Among 14 films that contain selenium, I looked for one with an electron affinity of 4.271 eV to within 0.060 eV, running PBE+D3(BJ) in GPAW 26.7.0 on one candidate after the other. Before these calculations, the structures had been relaxed with PBE. Here is the band gap of each candidate, taken from earlier calculations:

| candidate | crystal structure | film | band gap (eV) |
|---|---|---|---|
| Mg2SeS(11-20) | P3m1 | 8.3 Å | 2.94 |
| Mg2TeSe(10-10) | – | 7 Å, Se at the surface | 1.62 |
| BeSe(11-20) | – | 11 Å, Se at the surface | 3.13 |
| BiSb3Te3Se3(010) | Cm | 8.3 Å | 0.93 |
| SnSe2(110) | I-42d | 22.3 Å | 1.07 |
| HgSe(110) | zinc blende | 4.4 Å | 1.15 |
| Si2SeO3(0001) | – | 7 Å, Se at the surface | 2.48 |
| InCuSe2(100) | Pmn2_1 | 8.3 Å | 0.41 |
| Cd3TeSeS(11-20) | P3m1 | 8.8 Å | 1.40 |
| Be3Se2O(11-20) | – | 11 Å, O at the surface | 3.17 |
| BiSbSe3(100) | Pnma | 11.6 Å | 0.97 |
| Zn2SeS(11-20) | P3m1 | 7.9 Å | 2.32 |
| Hg3TeSe2(010) | Imm2 | 6.8 Å | 0.57 |
| Be3Se2S(11-20) | – | 11 Å, S at the surface | 3.13 |

The choice follows a trend seen in earlier results for films that contain selenium: those with a larger band gap mostly have a smaller electron affinity. I started with Si2SeO3(0001) and got an electron affinity of 3.608 eV. The last result lies below the target. Going to a smaller band gap, the choice is Mg2TeSe(10-10) with 1.62 eV, giving 4.202 eV. A linear estimate from the last two points places the target near a band gap of 1.52 eV. The nearest candidate left is Cd3TeSeS(11-20) (1.40 eV), which gives 4.215 eV. With this result inside the tolerance, the search is complete after three runs.